The aim here is to find the strain along [11-20] under uniaxial stress at which SiC (P6_3mc) attains a mean nearest-neighbour distance of 1.8775 Å, to within 0.0006 Å. The answer comes from calculations with Tersoff, run in LAMMPS. Calculations are available only at the following settings: -1.5, -0.75, 0, +0.75 and +1.5 %.

The search begins at −0.75 %, where the result is 1.8824 Å.

It is well established that stretching a crystal usually moves its atoms apart. As the current result was too high, the setting −1.5 % was the sensible next choice, and it returned 1.8774 Å.

With this result inside the tolerance, the search is complete after two runs.